Searching crystals that contain fluorine for a given electronic permittivity

Target: an electronic permittivity of 2.78, within 0.04. Candidates: 15 crystals that contain fluorine. Each is calculated in turn with PBE in Quantum ESPRESSO 7.5. Earlier calculations give the band gap of each candidate:

| candidate | band gap (eV) |
|---|---|
| CaMgF4 (Cmmm) | 6.7 |
| CaSnF6 (R-3) | 5.4 |
| NaScF4 (R-3m) | 6.2 |
| MgZrF6 (Fm-3m) | 6.8 |
| BaSrF4 (P4/mmm) | 6.4 |
| CsAgF2 (P4/mmm) | 1.6 |
| Li2ClF (P4/mmm) | 6.6 |
| Cs2BrF (P4/mmm) | 4.3 |
| Sr3PbF8 (Pm-3m) | 5.3 |
| AgBF4 (Cmcm) | 3.1 |
| CdPtF6 (R-3) | 2.0 |
| KCaF3 (cubic perovskite) | 6.2 |
| LiF (wurtzite) | 7.7 |
| KInF4 (I-4m2) | 4.0 |
| LuF3 (P-3m1) | 7.5 |

Among crystals that contain fluorine, a larger band gap has mostly gone with a lower electronic permittivity in earlier results. The choice follows this trend. BaSrF4 comes first. Its electronic permittivity is 2.28. The result falls short of the target, so a crystal with a smaller band gap follows. Cs2BrF, with 4.3 eV, gives 2.80. That matches 2.78 within the tolerance. The search stops after two runs.